This entry tracks the search for the share of Cu replaced by Mn that brings the lattice parameter b of Cu2AgPt (Pmm2) to 3.69 Å, within 0.01 Å, using PBEsol calculations in VASP. Keep in mind that results exist only at 0, 6.25, 12.5 and 25 %.

The search begins at 12.5 %, with a result of 3.72 Å. This is too high. A single run can't tell us which way to move, so the next run is at 25 %, giving 3.75 Å. Wrong direction. A run on the other side, at 6.25 %, comes out at 3.71 Å. Since the last step helped but not enough, we push on to 0 %, which gives 3.69 Å. That is within the tolerance, so the search stops here.